# Matching a prescribed maximum atomic spin moment within crystals that contain gold

This section identifies which of 14 crystals that contain gold has a maximum atomic spin moment of 2.876 μB, within 0.100 μB. The maximum atomic spin moment is calculated for one candidate at a time with PBEsol in GPAW 26.7.0.

Earlier calculations give the density of states near the Fermi level of each candidate, as listed in the following table.

| candidate | DOS within 0.2 eV of the Fermi level (states/eV per atom) |
|---|---|
| Mn2Au2SbAs (P4mm) | 0.518 |
| NiAuPd2 (P3m1) | 1.354 |
| In2CoAu4Sn (Pmm2) | 0.780 |
| Li2TiAu (P4/mmm) | 0.720 |
| TiCu2Au (P4/mmm) | 0.806 |
| Ni6AuHg (P-6m2) | 1.395 |
| MnAuSb (P4/nmm) | 0.547 |
| LaNi4Au (P-6m2) | 0.979 |
| FeAu3 (C2/m) | 0.686 |
| FeAu (R-3m) | 0.901 |
| In3Co4Au (P-6m2) | 1.110 |
| Mn2CoAu (P4/mmm) | 0.503 |
| CoCuAu2 (C2/m) | 1.007 |
| Cr2AuBiO6 (Pmm2) | 0.337 |

In earlier work on crystals that contain gold, crystals with a higher density of states near the Fermi level were mostly found to have a smaller maximum atomic spin moment. The search uses this tendency to select candidates.

1. In2CoAu4Sn is taken first and gives 1.779 μB.
2. The value lies below the target. The search therefore moves to Mn2Au2SbAs, with a lower density of states near the Fermi level of 0.518 states/eV per atom, and obtains 3.461 μB.
3. A straight line through the last two results places the target at a density of states near the Fermi level of about 0.609 states/eV per atom. Of the remaining candidates, MnAuSb comes closest (0.547 states/eV per atom) and gives 3.344 μB.
4. As the result exceeds the target, the next candidate has a higher density of states near the Fermi level. This is FeAu3, at 0.686 states/eV per atom, which gives 2.923 μB.

This crystal is therefore the one sought, and the search ends.